The question here is at which pressure the lattice parameter a of TiRu (CsCl type) reaches 3.0209 Å, within 0.0020 Å. Calculations with PBEsol in VASP are used to answer it. Only the settings 0, 3, 6 and 9 GPa can be used for the calculations.

The first run, at 0 GPa, gives 3.0443 Å. With the result too high, the choice of the next setting follows from the fact that pressure usually shortens the lattice parameters. Running 3 GPa gives 3.0317 Å.

A straight line through the last two runs reaches the target at about 5.6 GPa. The nearest available setting is 6 GPa, which gives 3.0198 Å. This is within the tolerance, so the search ends here after three runs.